Screening crystals of space group P-4m2 for a given estimated Vickers hardness

Among 14 crystals of space group P-4m2, we look for one with an estimated Vickers hardness of 6.3 GPa, within 0.4 GPa. Each candidate is calculated in turn with LDA in CP2K. The table lists the mean nearest-neighbour distance of every candidate, taken from earlier calculations.

```
candidate   mean nearest-neighbour distance (Å)
Ge3C                                     2.1313
AlGaIn2Sb4                               2.6845
AlInAs2                                  2.4911
SiC3                                     1.6729
Al2GaInSb4                               2.6591
Ga2PN                                    2.0887
In2SbP                                   2.6231
Ga2AsP                                   2.3723
GaBP2                                    2.0910
InBP2                                    2.1976
In4Sb3P                                  2.7112
AlInP2                                   2.4026
Ga2SbP                                   2.4413
GaInSb2                                  2.6826
```

For crystals of space group P-4m2, previous calculations show a trend: as the mean nearest-neighbour distance rises, the estimated Vickers hardness mostly falls. A larger mean nearest-neighbour distance therefore suggests a lower estimated Vickers hardness.

The calculation for In4Sb3P, the first candidate, gives 3.7 GPa.

The result is below the target. We turn to In2SbP, whose mean nearest-neighbour distance is smaller at 2.6231 Å, and obtain 4.0 GPa.

Since the value falls short of the target, AlInAs2 follows, with a smaller mean nearest-neighbour distance of 2.4911 Å. It yields 5.2 GPa.

A straight line through the last two results puts the target at a mean nearest-neighbour distance of about 2.3701 Å. Of the remaining candidates, Ga2AsP comes nearest, with 2.3723 Å, and it gives 7.7 GPa.

Based on a straight line through the last two values, the target lies at a mean nearest-neighbour distance of approximately 2.4388 Å. The closest candidate not yet calculated is Ga2SbP, at 2.4413 Å, and its result is 6.4 GPa.

This result lies within the tolerance, which identifies the crystal being searched for.